I went looking among 11 crystals that contain nitrogen for one with a minimum direct gap of 1.260 eV (tolerance 0.200 eV), running VASP with SCAN on one candidate after another. I already had the volume per atom of every candidate from previous calculations, listed below.

<table>
<tr><th>candidate</th><th>structure</th><th>volume per atom (Å³)</th></tr>
<tr><td>GaBN2</td><td>R3m</td><td>8.6</td></tr>
<tr><td>Al6As3P2N</td><td>P3m1</td><td>19.8</td></tr>
<tr><td>InAlN2</td><td>R-3m</td><td>10.4</td></tr>
<tr><td>AlBN2</td><td>R3m</td><td>8.2</td></tr>
<tr><td>Al3BN4</td><td>Cm</td><td>9.2</td></tr>
<tr><td>ScIn3N4</td><td>Pm-3m</td><td>12.3</td></tr>
<tr><td>GaN</td><td>wurtzite</td><td>11.4</td></tr>
<tr><td>InB2PN2</td><td>P3m1</td><td>11.0</td></tr>
<tr><td>AlBPN</td><td>P3m1</td><td>11.4</td></tr>
<tr><td>ScGaB2N4</td><td>P-42m</td><td>9.0</td></tr>
<tr><td>InBN2</td><td>R3m</td><td>10.5</td></tr>
</table>

For crystals that contain nitrogen, previous results suggest that a larger volume per atom tends to mean a smaller minimum direct gap, and I picked candidates accordingly.

1. The first crystal I calculated was Al6As3P2N, which gave 0.545 eV.
2. As the last result was too low, the search moved to a smaller volume per atom and took ScIn3N4 (12.3 Å³), giving 1.128 eV.

That makes this the crystal I was after, matching 1.260 eV closely enough.